Which of these 12 crystals of space group P3m1 reaches a Fermi velocity of 3.038 ×10⁵ m/s within 0.200 ×10⁵ m/s? Running them in turn with PW91 in FLEUR MaX-R8.1. Structures were relaxed beforehand with a different method, PBE. Mean atomic mass for all candidates, known beforehand:

```
candidate,mean atomic mass (u)
TaNbCN,75
TaSiC2,58
TiAl2Ag,52
FeNi2Pt,92
AlCo2Cu,52
TiAl2Co,40
ZrHfCN,74
Co2CuAg,72
InCo2Cu,74
PdPtBiSb,158
GeSnPbC,103
HfTaCN,96
```

We pick using a trend seen before in crystals of space group P3m1. Those with a higher mean atomic mass mostly have a higher Fermi velocity. The trend is not assumed beyond crystals of space group P3m1.

First calculation, TaNbCN: 3.662 ×10⁵ m/s. The value is too high. With a lower mean atomic mass of 58 u, TaSiC2 is next and gives 3.222 ×10⁵ m/s. This is the crystal we were looking for. The search ends.